## Matching a target ionisation energy among films that contain indium

Candidates from a set of 10 films that contain indium are calculated one at a time with HSE03 in VASP, until one shows an ionisation energy of 5.38 eV within 0.03 eV. The calculations start from structures relaxed with PBE. Earlier calculations provide the band gap for every candidate, as the following table shows.

| candidate | crystal structure | film | band gap (eV) |
|---|---|---|---|
| In3Sb2As(100) | I-4m2 | 6.9 Å | 0.689 |
| InCuTe2(110) | I-42d | 8.9 Å | 1.256 |
| GaInSb2(11-20) | P3m1 | 4.5 Å | 1.777 |
| Al2In2SbP3(11-20) | – | 8 Å, Sb at the surface | 1.803 |
| InSb(110) | zinc blende | 18.8 Å | 0.638 |
| Al2In2P3N(11-20) | – | 8 Å, N at the surface | 1.377 |
| GaIn2SbAs2(010) | Imm2 | 19.6 Å | 0.664 |
| In2AsP(11-20) | P3m1 | 4.3 Å | 2.395 |
| Al2In3As4P(010) | Cm | 6.3 Å | 0.987 |
| AlInSbAs(11-20) | R3m | 4.4 Å | 1.969 |

For films that contain indium, earlier results link a larger band gap to a higher ionisation energy in most cases, which directs the search.

Starting with AlInSbAs(11-20), we find an ionisation energy of 5.48 eV. To bring the value down, we select GaInSb2(11-20), whose band gap of 1.777 eV is smaller, and obtain 5.37 eV. This crystal is the one sought, and the search ends.